The search looks for the share of Pt replaced by Au that brings the density of states near the Fermi level of HgPt2Se3 (P-3m1) to 0.175 states/eV per atom within 0.005 states/eV per atom, using r2SCAN calculations in the unnamed code. Each run must use one of the following settings: 0, 8.33, 12.5 and 25 %.

Run 1 at 0 %: 0.165 states/eV per atom. The first run was made at an end of the range, and its value falls short of the target. This leaves settings on one side only, and 12.5 %, run next, gives 0.210 states/eV per atom. Next run at 8.33 %, between 0 % and 12.5 %, which bracket the target. It gives 0.178 states/eV per atom. The result lies within the tolerance of the target, and the search stops after three runs. Interpolated setting for exactly 0.175 states/eV per atom: about 6.41 %.